**NaH (rock salt): setting the volume per atom by way of the share of Na replaced by Li**

We want the share of Na replaced by Li at which NaH (rock salt) has a volume per atom of 11.46 Å³, give or take 0.30 Å³. To find it we run PBE calculations with SIESTA. What we have to work with is a fixed set of settings, namely 0, 25, 50, 75 and 100 %.

Our opening run at 75 % yields 9.88 Å³. The value falls short, and with only one point we don't know which way to go. A second run at 25 % gives 12.88 Å³. A straight line through the last two runs reaches the target at about 49 %. The nearest setting we can use is 50 %, and it gives 11.44 Å³. So we have hit the target of 11.46 Å³ within the tolerance, and it took three runs in total.